## The biaxial strain in the (0001) plane at which Bi3TeSe2 (P-3m1) reaches a chosen in-plane stress

The task was to determine the biaxial strain in the (0001) plane that brings the in-plane stress of Bi3TeSe2 (P-3m1) to -1.321 GPa within 0.100 GPa. I used PET-OMat-S+D3(BJ) in UPET 0.3.1 for this. Please keep in mind that the runs are restricted to -3, -1.5, +1.5 and +3 %.

The first run, at +1.5 %, gave 0.636 GPa.

With the result too high, I relied on the fact that more stretching needs more tensile stress. That points towards -3 %, which gave -1.376 GPa.

With this result the target is met within the tolerance, after two runs.